For 14 tungsten-doped crystals that contain nitrogen, the question is which one has a substitution energy of 1.57 eV within 0.10 eV. Runs use PET-OMat-S with UPET 0.3.1, one crystal at a time. The table lists the distance to the site's neighbours of every candidate, taken from earlier calculations.

| candidate | crystal structure | defect | mean distance to neighbours (Å) |
|---|---|---|---|
| Ta2NbN3 | P3 | W-doped, cell of 36 atoms | 2.031 |
| Zr3HfCN3 | Pmmm | W-doped, cell of 32 atoms | 2.299 |
| VMoN2 | P-3m1 | W-doped, cell of 32 atoms | 2.105 |
| Zr2HfCN2 | I4mm | W-doped, cell of 30 atoms | 2.298 |
| GaN | wurtzite | W-doped, +0.75% biaxial strain in the (0001) plane, cell of 36 atoms | 2.033 |
| ZrHfVN3 | P3m1 | W-doped, cell of 24 atoms | 2.248 |
| TiMoCN | P3m1 | W-doped, cell of 36 atoms | 2.186 |
| NbMoCN | R3m | W-doped, cell of 28 atoms | 2.111 |
| TaNb3N4 | P-6m2 | W-doped, cell of 32 atoms | 2.207 |
| Hf3N2 | R-3m | W-doped, cell of 35 atoms | 2.283 |
| HfTi2CN2 | P3m1 | W-doped, cell of 24 atoms | 2.207 |
| HfNbN2 | P-3m1 | W-doped, cell of 32 atoms | 2.195 |
| TaNb3CN3 | P4mm | W-doped, cell of 32 atoms | 2.218 |
| TaNbCN | R3m | W-doped, cell of 28 atoms | 2.242 |

Earlier results for tungsten-doped crystals that contain nitrogen show that those with a larger distance to the site's neighbours mostly have a higher substitution energy. This trend guides the choice of candidates, and it applies only to tungsten-doped crystals that contain nitrogen.

1. Starting with W-doped TiMoCN, the calculated substitution energy is 0.15 eV.
2. Too low: the search moves to a larger distance to the site's neighbours, choosing W-doped Hf3N2 (2.283 Å). The result is 1.66 eV.

This crystal is the one sought, and the search ends after two runs.